In this part we want to find which of 16 crystals that contain oxygen has a band gap of 2.15 eV, within 0.20 eV. The band gap is calculated for one candidate at a time with PBE+D3(BJ) in VASP. Before these calculations, the crystal structures had been relaxed with PBEsol. Here is the mean atomic mass of each candidate, which is known before the search starts.

| candidate | structure | mean atomic mass (u) |
|---|---|---|
| CsSeO4 | I4_1/amd | 46 |
| Li3AlGa2O6 | C2/m | 24 |
| Li3SbO4 | I4/mmm | 26 |
| LaLuAl2O6 | P4/nbm | 46 |
| MgGeO3 | Cmcm | 29 |
| RbCeSeO | Pmm2 | 80 |
| LiCd5O3F5 | R3m | 51 |
| ZnCdSn2O4 | Pmm2 | 60 |
| MgZn4CdO6 | Cm | 41 |
| BiPO4 | P2_1/c | 51 |
| Mg2ZnCdO4 | Pmm2 | 36 |
| SiGeO4 | C2 | 27 |
| Na3Cu5O4 | Cm | 38 |
| MgZn2O3 | P-3m1 | 34 |
| InAgO | P-42m | 80 |
| Bi2O3 | R-3c | 93 |

To pick candidates, we used a trend from earlier results for crystals that contain oxygen. There, a higher mean atomic mass mostly comes with a smaller band gap.

1. For Mg2ZnCdO4, our first candidate, we get a band gap of 1.35 eV.
2. That falls short of the target. Moving to a lower mean atomic mass, we tried Li3SbO4 at 26 u, which gives 1.98 eV.

So the answer is Li3SbO4, with a value of 1.98 eV. Getting there took two runs.